I ask at which share of Mo replaced by Fe the lattice parameter a of MoC (WC type) reaches 2.8831 Å, within 0.0030 Å, and answer this with PBEsol calculations in VASP. Only the settings 0, 5.56, 12.5 and 25 % could be computed, so the answer has to be chosen from among them.

My first run, at 12.5 %, gives 2.8705 Å.
The value so far falls short of the target. To find the right direction, I make a second run at 0 % and find 2.8932 Å.
Drawing a straight line through the two most recent results, I place the target at about 5.6 %. The calculation at 5.56 %, the closest setting available, yields 2.8829 Å.
This matches the target of 2.8831 Å within the tolerance, so I stopped the search after three runs.

Below, the runs appear in the order of their execution.

| share replaced (%) | a (Å) |
|---|---|
| 12.5 | 2.8705 |
| 0 | 2.8932 |
| 5.56 | 2.8829 |